The aim is a mean nearest-neighbour distance of 2.6146 Å (tolerance 0.0008 Å) for Cd4TeSe2S (P3m1), to be reached by varying the biaxial strain in the (0001) plane. Calculations use Stillinger-Weber in LAMMPS 22 Jul 2025. Runs can be carried out only at -1.5, -0.75, 0, +0.75 and +1.5 %, with no intermediate settings.

The search begins at -1.5 %, with a result of 2.5943 Å. The value obtained so far is too low. It is known that stretching a crystal usually moves its atoms apart, so the search moves to 0 % and obtains 2.6082 Å. Drawing a straight line through the last two results points to about +0.69 %. The run at +0.75 %, closest to this, gives 2.6126 Å. The result moved toward the target without reaching it. A run further on, at +1.5 %, returns 2.6168 Å. The target of 2.6146 Å is bracketed by the neighbouring settings +0.75 % and +1.5 %, and no setting lies in between. Of the two, +0.75 % comes closer with 2.6126 Å, still outside the tolerance. Linear interpolation suggests about +1.11 %.